The question here is at which biaxial strain in the (100) plane the minimum optical phonon frequency of W2MoSi6 (C222) reaches 121 cm⁻¹, within 1 cm⁻¹. I answered it with MACE-MPA-0 calculations in MACE. The set of possible settings is 0, +0.8, +1.6 and +2.4 %, and no others can be run.

The first run, at 0 %, gives 127 cm⁻¹. A value above the target at the end of the range leaves only one direction open. The run with +1.6 % comes next and gives 116 cm⁻¹. A linear estimate from the last two runs puts the target near +0.87 %. The closest setting I can use is +0.8 %. The result there is 122 cm⁻¹. The target of 121 cm⁻¹ is met within the tolerance. The search took three runs.